# Finding a crystal with a given maximum zone-centre phonon frequency without LO shift among crystals of space group Pmn2_1 that contain nickel

This page records a search among 11 crystals of space group Pmn2_1 that contain nickel for a maximum zone-centre phonon frequency without LO shift of 362 cm⁻¹, with a tolerance of 6 cm⁻¹. Each candidate is calculated in turn with MACE-MPA-0 in MACE 0.3.16. The table below lists the volume per atom for each candidate, taken from earlier calculations.

```
candidate,volume per atom (Å³)
GaNiPdAs,15.29
HfNiSiGe,15.40
FeNiSi2,11.80
GaNi2As,13.93
HfNiGe2,16.24
Zr2Ni2SiGe,15.53
Al2CoNi,12.01
NiPdSi2,13.48
InNi2Sb,16.78
Ti2Ni2SiGe,13.70
InNi2As,15.50
```

Among crystals of space group Pmn2_1 that contain nickel, a larger volume per atom has mostly gone with a lower maximum zone-centre phonon frequency without LO shift in earlier results. We use this to choose the next candidate.

A first calculation, for HfNiSiGe, yields a maximum zone-centre phonon frequency without LO shift of 306 cm⁻¹.

Too low, then, so we look for a smaller volume per atom and pick GaNi2As (13.93 Å³). The result is 234 cm⁻¹.

Against the rule of thumb, GaNi2As ends up further from the target. The volume per atom is therefore only part of the picture, and the search continues. Since the value is too low, a crystal with a smaller volume per atom comes next. That is FeNiSi2, at 11.80 Å³, and it yields 357 cm⁻¹.

That makes this the crystal we were after, and the search is complete.